**Screening crystals that contain scandium for a target Young's modulus**

Calculations with MACE-MPA-0 in MACE are run on 10 crystals that contain scandium in turn. The aim is a Young's modulus of 124.09 GPa. The tolerance is 7.00 GPa.

For each candidate, the volume per atom is already known from earlier calculations. The table shows these values.

\begin{tabular}{lrr}
\hline
candidate & structure & volume per atom (Å³) \\
\hline
Y2Sc4AlInN8 & Fmmm & 12.153 \\
ScInBi2O6 & R-3 & 14.955 \\
LuScSiGeO7 & P1 & 12.742 \\
KScZr2O6 & Pmm2 & 14.815 \\
ScInSe3 & Cm & 25.836 \\
YScInN3 & Pm & 13.101 \\
ScVSi4 & F222 & 14.237 \\
ScZrGa2 & Pmmm & 18.821 \\
LuScAl2O6 & P2\_1/c & 11.213 \\
ScIn3Cu4O8 & C2/m & 14.068 \\
\hline
\end{tabular}

For crystals that contain scandium, earlier results show a trend. Where the volume per atom is larger, the Young's modulus is mostly lower. The choice of candidates follows this trend.

The first calculation is for LuScSiGeO7. The Young's modulus is 157.41 GPa.

Since the value is too high, the next crystal needs a larger volume per atom. ScVSi4 has a volume per atom of 14.237 Å³. Its calculated value is 221.62 GPa.

The rule of thumb fails for ScVSi4, whose result moved away from the target. This shows that the volume per atom does not explain everything. The search proceeds. Since the value is too high, the next crystal needs a larger volume per atom. ScZrGa2 has a volume per atom of 18.821 Å³. Its calculated value is 126.33 GPa.

The target of 124.09 GPa is met by this crystal. The search stops after three runs.